The task is to find the biaxial strain in the (11-20) plane at which the strain normal to the plane of Ba3SrTa2O9 (P-3m1) reaches −1.34 %, within 0.10 %. We answer it with PBEsol calculations in VASP. Here the available settings are -2, -1, +1 and +2 %, and results exist for no others.

The first run, at −2 %, gives 1.54 %. As the value we have is too high, we use the fact that a crystal that is stretched in a plane usually gets thinner across it to decide where to go next. This points to +1 %, for which the calculation gives −0.68 %. On a straight line through the last two points, the target lies at about +1.9 %. The closest setting we can use is +2 %, and there the result is −1.31 %. Since this lies within the tolerance of the target value, we stop here, having made three runs in total.